Calculations with PBE in SIESTA 5.4.2 determine the formation energy of 14 crystals that contain strontium, one at a time, until one comes to -2.99 eV/atom, within 0.10 eV/atom. Earlier calculations give the volume per atom for every candidate, as listed below.

| candidate | volume per atom (Å³) |
|---|---|
| Sr2TiTaO6 (P4/mmm) | 12.893 |
| Ba2SrNb3O9 (P-3m1) | 13.825 |
| Sr2CuWSe6 (Fm-3m) | 25.837 |
| BaSrBi5Sb (P4/mmm) | 33.268 |
| BaSrZr2O6 (P4/mmm) | 14.869 |
| SrLaAlO4 (I4mm) | 13.024 |
| BaSrBi6 (P4/mmm) | 33.751 |
| Sr2ZrHfO6 (Amm2) | 14.402 |
| Sr2PH (P3m1) | 30.021 |
| SrZrO3 (P4/mbm) | 14.203 |
| SrZrO3 (I4/mcm) | 14.243 |
| SrN2 (I4/mmm) | 15.617 |
| SrLi2Ga2 (I4/mmm) | 22.410 |
| SrCaO2 (P4/mmm) | 16.014 |

Among crystals that contain strontium, a larger volume per atom has mostly gone with a higher formation energy in earlier results. The search uses this to pick the next candidate.

First, SrLaAlO4 is calculated: -3.21 eV/atom.

The result falls short of the target. SrZrO3 (I4/mcm), whose volume per atom is larger at 14.243 Å³, follows and gives -3.39 eV/atom.

With SrZrO3 (I4/mcm), the result moves the wrong way despite the rule of thumb, so the volume per atom does not explain everything. The search proceeds. With the value too low, the next candidate is SrCaO2, with a larger volume per atom (16.014 Å³). It yields -2.96 eV/atom.

The crystal matches the target of -2.99 eV/atom. The search ends after three runs.